### Dependence of the volume per atom of Cd2SeS (P-4m2) on the biaxial strain in the (110) plane

Calculations with PBE, performed in VASP, are used to find the biaxial strain in the (110) plane at which Cd2SeS (P-4m2) has a volume per atom of 27.99 Å³, allowing a deviation of 0.05 Å³. Calculations are available only at the settings -1.5, 0, +1.5 and +3 %.

The search begins at +1.5 %, where the result is 28.13 Å³.
The value so far is too high. Since stretching a crystal usually gives it more volume, the next run used 0 %, which gave 27.90 Å³.
Although the target of 27.99 Å³ lies between the results for 0 % and +1.5 %, which are adjacent settings, neither result is within the tolerance. Of the two, 0 % comes closest, giving 27.90 Å³. Interpolating linearly between them, the target would be reached at about +0.6 %.